Among 12 crystals that contain ruthenium, we seek one with a density of 7.32 g/cm³ to within 0.20 g/cm³, calculating the density with PET-OMAD-S in UPET for one candidate at a time. The table below lists the previously known mean atomic mass of each candidate.

| candidate | structure | mean atomic mass (u) |
|---|---|---|
| RuPSe | P2_1/c | 70.3 |
| TaRu3 | Cu3Au type | 121.0 |
| ZrRu | CsCl type | 96.1 |
| LaRu4P12 | Im-3 | 53.8 |
| RhRu2 | Cmcm | 101.7 |
| AlCuRu2 | Pmn2_1 | 73.2 |
| LuRu2Si2 | I4/mmm | 86.7 |
| BaRuO3 | P6_3/mmc | 57.3 |
| TiNbAl3IrRu4 | Amm2 | 81.8 |
| RuOsSi2 | P4/mmm | 86.9 |
| TiNb4Ru5 | P4/mmm | 92.5 |
| TiRu2Si | P4/mmm | 69.5 |

Among crystals that contain ruthenium, previous calculations show that a higher mean atomic mass generally accompanies a higher density. The selection is informed by this correlation.

1. We begin with RuOsSi2, for which the density is 11.55 g/cm³.
2. With the value too high, a lower mean atomic mass is sought, and LaRu4P12 (53.8 u) is selected. It returns 5.86 g/cm³.
3. A linear estimate from the last two results suggests that the target corresponds to a mean atomic mass near 62.3 u. The nearest remaining candidate is BaRuO3, with 57.3 u, which yields 7.18 g/cm³.

The target is reproduced within the tolerance, and this crystal is accordingly selected.